### Searching over the biaxial strain in the (100) plane for a chosen density of Fe7Ni (Pmmm)

Which biaxial strain in the (100) plane brings the density of Fe7Ni (Pmmm) to 8.042 g/cm³, give or take 0.010 g/cm³? The calculations below, done with EAM in LAMMPS, settle it. Settings other than -2, -1, 0, +1 and +2 % could not be run, so only those values are covered.

I began at 0 % and got 8.148 g/cm³. Here the physics helps: stretching a crystal usually lowers its density. With the current value too high, the search moves to +1 %, giving 8.094 g/cm³. Based on a straight line through the previous two runs, about +2.0 % should do it. Running at +2 %, the nearest option, gives 8.049 g/cm³. That matches 8.042 g/cm³ within tolerance, so the search is done.